TiO2 (P6_222): finding the share of Ti replaced by Ge that gives the wanted volume per atom

The task: find the share of Ti replaced by Ge at which TiO2 (P6_222) has a volume per atom of 19.69 Å³, within 0.20 Å³. We use PBE in GPAW 26.7.0 for each run. The calculations can be done at 0, 33.3, 66.7 and 100 %. No other settings are available.

The first run, at 100 %, gives 17.09 Å³. The first run sat at one end of the settings, and the value was too low. There is nowhere to go but the other way. So the next run uses 33.3 %, which gives 19.36 Å³. That step went the right way, but not far enough. The next run is at 0 %, further on. It gives 20.17 Å³. So no setting hits the target. The target, 19.69 Å³, falls between the results for 0 % and 33.3 %, two neighbouring settings, but both miss by more than the tolerance. The best we have is 33.3 %, which gives 19.36 Å³. A straight line between the two results would reach the target near 20 %.

The table below lists all of these runs, in the order they were made.

```
share replaced (%)  volume per atom (Å³)
100                                17.09
33.3                               19.36
0                                  20.17
```